**Finding the biaxial strain in the (0001) plane that gives ZnS (R3m) the wanted density**

At which biaxial strain in the (0001) plane does ZnS (R3m) have a density of 4.097 g/cm³? We accept a deviation of 0.010 g/cm³. The calculations use PBE in VASP 6.6.1. Only the settings -3, -2, -1 and 0 % can be used for the runs.

The first run is at 0 %. It gives 4.007 g/cm³. With -1 % we get 4.064 g/cm³. We chose this setting because the last value was too low and stretching a crystal usually lowers its density. A straight line through the last two runs reaches the target at about -1.6 %. The nearest available setting is -2 %. It gives 4.123 g/cm³. The closest result is 4.123 g/cm³, from -2 %. It is still outside the tolerance. The target 4.097 g/cm³ lies between the results for the neighbours -2 % and -1 %. A straight line between these results crosses the target at about -1.6 %.